Among 16 point defects in crystals that contain hafnium we look for a crystal whose change in volume per atom is 1.3 % to within 0.1 %. Each candidate is calculated separately with r2SCAN+D3(BJ), using VASP.

Earlier calculations give the following values of distance to the site's neighbours for the candidates.

| candidate | crystal structure | defect | mean distance to neighbours (Å) |
|---|---|---|---|
| Hf3Te2 | I4/mmm | Se-doped, cell of 25 atoms | 2.75 |
| ZrHf3S8 | C2/m | 6.25% As | 2.67 |
| ZrHf2SeS5 | P3m1 | I-doped, cell of 36 atoms | 2.93 |
| HfTe2 | CdI2 type | 25% Lu | 2.96 |
| HfS2 | CdI2 type | Gd-doped, cell of 27 atoms | 2.70 |
| ZrHfTa2Se8 | P2/m | 6.25% As | 2.60 |
| HfSiTe | P4/nmm | 25% Zr | 2.85 |
| Zr2Hf3Te5S5 | P3m1 | 16.7% Sc | 2.55 |
| HfSnSeS3 | P3m1 | As-doped, cell of 24 atoms | 2.64 |
| ZrHfTe2S2 | Pm | 12.5% As | 2.60 |
| HfNbS4 | P-3m1 | Sc-doped, cell of 24 atoms | 2.53 |
| ZrHf4S10 | C2/m | 5% As | 2.68 |
| Hf2TeSe2S | P3m1 | P-doped, cell of 24 atoms | 2.52 |
| HfSeS | P3m1 | Cl-doped, cell of 27 atoms | 2.67 |
| HfSnS4 | P-3m1 | Ti-doped, cell of 24 atoms | 2.46 |
| HfTi4Se7S3 | P3m1 | 16.7% P | 2.46 |

The choice is guided by a trend seen in earlier results for point defects in crystals that contain hafnium: where the distance to the site's neighbours is larger, the change in volume per atom is mostly larger. The search begins with HfTi4Se7S3 with 16.7% P, and the result is -0.7 %. This is too low, so a crystal with a larger distance to the site's neighbours is taken next: Se-doped Hf3Te2, with 2.75 Å. It gives -1.1 %. The result for Se-doped Hf3Te2 departs from the expected trend and takes the value away from the target, so the distance to the site's neighbours cannot be all that matters. The search continues. Since the value falls short of the target, we turn to a crystal with a larger distance to the site's neighbours, HfTe2 with 25% Lu (2.96 Å). Its result is 1.3 %. This crystal is the one sought, and the search ends.